Using SevenNet-l3i5+D3(BJ) in SevenNet, we go through 14 crystals of space group Amm2 one by one, looking for a bulk modulus of 57.52 GPa within 4.00 GPa.

From earlier calculations, the mean nearest-neighbour distance is already known for every candidate:

\begin{tabular}{lr}
\hline
candidate & mean nearest-neighbour distance (Å) \\
\hline
Ga4SbAs2P & 2.43 \\
Ca8BiAs3O2 & 2.59 \\
In4SbAs2P & 2.62 \\
Al4SbAs2P & 2.44 \\
SrTi2PbO6 & 2.04 \\
Rb2KTa3B2O12 & 1.86 \\
RbHf2AlS5O & 2.30 \\
AlGaB2N4 & 1.70 \\
Ca8Bi3AsO2 & 2.64 \\
ScNbPb2O6 & 2.05 \\
ScVPb2O6 & 1.98 \\
RbK2Ta3B2O12 & 1.85 \\
Sr2ZrTiO6 & 2.08 \\
ScTaPb2O6 & 2.06 \\
\hline
\end{tabular}

In earlier results for crystals of space group Amm2, the ones whose mean nearest-neighbour distance is larger mostly have a bulk modulus that is lower, so the mean nearest-neighbour distance is a useful guide here. The first candidate is ScNbPb2O6, and its bulk modulus comes out as 105.06 GPa. The result is too high, so the next mean nearest-neighbour distance should be larger. RbHf2AlS5O has 2.30 Å. It gives 73.64 GPa. The linear estimate from the last two results is a mean nearest-neighbour distance of about 2.43 Å. We take Ga4SbAs2P, at 2.43 Å the nearest one left, and get 65.01 GPa. A linear estimate based on the last two results gives a mean nearest-neighbour distance of roughly 2.54 Å. Among those left, Ca8BiAs3O2 is closest at 2.59 Å. Its result is 55.64 GPa. That fits the target of 57.52 GPa, so this crystal is the answer.